Among 16 crystals of space group Cm, the aim is to find one with a longitudinal speed of sound of 4.162 km/s, within 0.200 km/s, by calculating the longitudinal speed of sound with PET-OMAD-S in UPET for one candidate after another. Already known for each candidate is the mean atomic mass, given in the following table.

| candidate | mean atomic mass (u) |
|---|---|
| Si9Ge2Sn | 43 |
| Ca2Mg3CdSb4 | 75 |
| Cd5SeS4 | 77 |
| Zn3CdO4 | 47 |
| Cu2HgGeTeSeS2 | 84 |
| Cd4TeSe3 | 102 |
| ZnCd6Te6Se | 113 |
| NbAsP | 66 |
| YScB4N6 | 22 |
| AlB2SbAsP | 46 |
| HfTiC2 | 63 |
| Si3Ge7C2 | 51 |
| Al3GaIn2N6 | 39 |
| Si2Ge3C | 48 |
| GeSn2Te3Se | 110 |
| AlInSbP | 74 |

Since earlier results for crystals of space group Cm show a higher mean atomic mass mostly going with a lower longitudinal speed of sound, the candidates are chosen accordingly.

For Si9Ge2Sn, the first candidate, the result is 6.370 km/s.

Next, because the value is too high, comes Cd5SeS4, whose mean atomic mass of 77 u is higher. Its result is 3.985 km/s.

The crystal thus meets the target within the tolerance, and the search ended.